Aim: find the biaxial strain in the (0001) plane at which WN (WC type) has a Fermi velocity of 7.48 ×10⁵ m/s, within 0.03 ×10⁵ m/s, using PBEsol in CP2K. Calculations can be done at -3, -1.5, 0, +1.5 and +3 % and at no other settings.

At +1.5 %, the first run gives 7.26 ×10⁵ m/s.

That is too low, and one run does not show which way to go, so a second run follows at -1.5 %: 7.47 ×10⁵ m/s. The result is within tolerance, which ends the search after two runs.